Calculations with GFN1-xTB in tblite 0.8.0 were used to find the biaxial strain in the (0001) plane that brought the in-plane stress of WS2 (P6_3/mmc) to -3.403 GPa, within 0.600 GPa. The runs were limited to -2.4, -1.2, +1.2 and +2.4 %. No other settings were possible.

A first calculation at -2.4 % gave -6.302 GPa. Result too low. Because more stretching needs more tensile stress, the search moved to -1.2 %, which returned -3.012 GPa. The search ended here, since the result was inside the tolerance. Total: two runs.